Selecting from crystals of space group R3m that contain nitrogen by their mean nearest-neighbour distances

Which of 14 crystals of space group R3m that contain nitrogen has a mean nearest-neighbour distance of 2.2504 Å, within 0.0300 Å? To answer this, r2SCAN+rVV10 calculations are run in VASP on one candidate after another. The following table gives the mean atomic mass of each candidate, which is known beforehand.

| candidate | mean atomic mass (u) |
|---|---|
| ZnSnN2 | 53.03 |
| AlGaSbN | 58.12 |
| BN | 12.41 |
| BSbN2 | 40.15 |
| In2B3PN4 | 34.91 |
| ScAlN2 | 24.99 |
| MgZnBrN | 45.90 |
| ZnGeN2 | 41.51 |
| Si2GeN4 | 26.40 |
| Al2B3PN4 | 17.34 |
| ZnSiN2 | 30.37 |
| Hf3N2 | 112.70 |
| NaCNO | 16.25 |
| Zr3N2 | 60.34 |

The choice was guided by a trend seen in earlier results for crystals of space group R3m that contain nitrogen, namely that a higher mean atomic mass mostly comes with a larger mean nearest-neighbour distance.

The search begins with AlGaSbN, for which the calculation gives 2.1032 Å.

Since the result lies below the target, the next candidate should have a higher mean atomic mass. This is Zr3N2, with 60.34 u, and its calculation gives 2.2668 Å.

This value meets the target within the tolerance, so this crystal is the one being looked for.